The lattice parameter c of CaOsSeO2 (P4/mmm) depends on the pressure, and MACE-MPA-0 runs in MACE are used to find where it reaches 5.11 Å, within 0.02 Å. Only the settings 0, 3, 6, 9 and 12 GPa are supported for runs.

The initial run is made at 0 GPa and gives 5.34 Å.

The current value is too high. Since pressure usually shortens the lattice parameters, the next run uses 3 GPa, which gives 5.11 Å. The target of 5.11 Å is met within the tolerance after two runs.